# Search over share of As replaced by Sb for a given lattice parameter c of GaB5As6 (Cm)

The runs below seek the share of As replaced by Sb at which GaB5As6 (Cm) has a lattice parameter c of 8.6232 Å, within 0.0400 Å. All of them were carried out with MACE-MPA-0 in MACE. Because runs are possible only at 0, 33.3, 50, 83.3 and 100 %, any setting outside this list lies beyond what the data set can address.

The search begins at 0 %, where the result is 8.4170 Å. The search began at one end of the settings, where the result turned out too low. Only one direction was left open after that, and the following run, at 50 %, gave 8.8154 Å. A linear estimate from the last two runs places the target near 26 %, so the next run is made at the nearest available setting, 33.3 %. It yields 8.6344 Å. This meets the target of 8.6232 Å within the tolerance, and the search stopped after three runs in total.